Target: an effective hole mass of 0.413 mₑ, within 0.005 mₑ, among 10 crystals that contain cadmium. Each candidate is calculated in turn with HSE06 in VASP 6.6.1. Prior to the calculations, each structure was relaxed with PBEsol. From earlier calculations, the band gap of each candidate is:

| candidate | structure | band gap (eV) |
|---|---|---|
| TiCdN2 | I-42d | 2.81 |
| Cd6TeS5 | P31m | 1.98 |
| Cd4Te2SeS | Cm | 1.38 |
| MgZnCd2Te4 | Cm | 2.01 |
| Zn3CdSe2S2 | Cmm2 | 2.44 |
| ZnCd3Te4 | Cm | 1.70 |
| ZnCd3S4 | P-43m | 2.42 |
| ZnCd3Te4 | P-43m | 1.74 |
| ZnCd3Se4 | P-43m | 1.73 |
| Mg2ZnCdTe4 | Cm | 2.35 |

For crystals that contain cadmium, earlier results link a larger band gap to a larger effective hole mass in most cases. The choice of candidates follows that trend.

TiCdN2 was calculated first and gives 0.908 mₑ. Too high. Moving to a smaller band gap, the next candidate is ZnCd3Te4 (Cm) (1.70 eV), which gives 0.281 mₑ. A straight line through the last two results puts the target at a band gap of about 1.93 eV. Of the remaining candidates, Cd6TeS5 comes nearest (1.98 eV), and it gives 0.412 mₑ. Result within tolerance: Cd6TeS5, with 0.412 mₑ. Runs made: three runs.